Task: find the pressure at which Al5InN6 (P3m1) has a lattice parameter c of 15.3557 Å, within 0.0200 Å. The runs use CHGNet 0.3.0+D3(BJ) in the chgnet package. Runs are possible only at 0, 5, 10, 15 and 20 GPa.

We begin at 15 GPa and get 15.1705 Å. The result is too low. Recall that pressure usually shortens the lattice parameters. We therefore try 10 GPa and get 15.2545 Å. The last two runs give a straight line. It reaches the target at about 4.0 GPa. We run at 5 GPa, the nearest setting, and get 15.3468 Å. That is close enough. The search took three runs.